To find the strain along [010] under uniaxial stress at which TiTaO4 (Cmmm) has a volume per atom of 11.419 Å³ (within 0.008 Å³), I did a series of CHGNet 0.3.0 runs with the chgnet package. Bear in mind that the only settings available for runs are -3, -2, -1 and 0 %.

The first run, at 0 %, gave 11.480 Å³.

Because stretching a crystal usually gives it more volume, a value that is too high tells you which side of the range to search. I therefore went to -1 % and got 11.435 Å³.

That was the right direction but not far enough. Continuing to -2 % gave 11.393 Å³.

None of the available settings gets within the tolerance. The target of 11.419 Å³ sits between the results for -2 % and -1 %, adjacent settings, and the better of them is -1 % with 11.435 Å³. A linear interpolation suggests the target would be reached at about -1.4 %.